The aim is to find the biaxial strain in the (0001) plane at which the density of HfSiO4 (P-6m2) comes to 3.402 g/cm³, within 0.007 g/cm³, using PET-OMAD-S calculations in UPET. Calculations can be carried out only at the following settings: -4.5, -3, -1.5 and 0 %.

The search starts at 0 %, which gives 3.270 g/cm³. It is known that stretching a crystal usually lowers its density. With the current value too low, the search moves to -3 %, and the run returns 3.354 g/cm³. Next, a linear estimate through the last two runs gives about -4.7 %, so the run is made at -4.5 %, the nearest available. It gives 3.403 g/cm³. Here the result falls within the tolerance, which concludes the search.